At which strain along [1-100] under uniaxial stress does the Fermi velocity of MoN (NiAs type) reach 6.929 ×10⁵ m/s, give or take 0.001 ×10⁵ m/s? Calculations with LDA in CP2K can answer that. Before these calculations, the structures had been relaxed with PBE. Only -1.5, 0, +1.5 and +3 % are available as settings for the runs.

To begin with, a run at 0 % gives 6.926 ×10⁵ m/s. It is too low so far, but one run alone cannot tell us which way to move. A second run at +3 % gives 6.676 ×10⁵ m/s. Moving that way took the value away from the target. On the other side, at −1.5 %, the run gives 6.929 ×10⁵ m/s. This meets the target of 6.929 ×10⁵ m/s within the tolerance, so no further runs are needed. In all, the search took three runs.